For Mo2TeSeS2 (P3m1), the strain along [0001] under uniaxial stress giving a band gap of 0.16 eV, within 0.01 eV, is located through PBEsol calculations in GPAW. All structures had been relaxed with PBE+D3(BJ) before these calculations. The answer must come from runs at -2, -1, 0, +1 and +2 %, since these are the only settings that can be computed.

At -1 %, the result is 0.23 eV. The result exceeds the target. A second run at -2 %, to find the direction, gives 0.17 eV. That meets the target within the tolerance. The search stops here after two runs.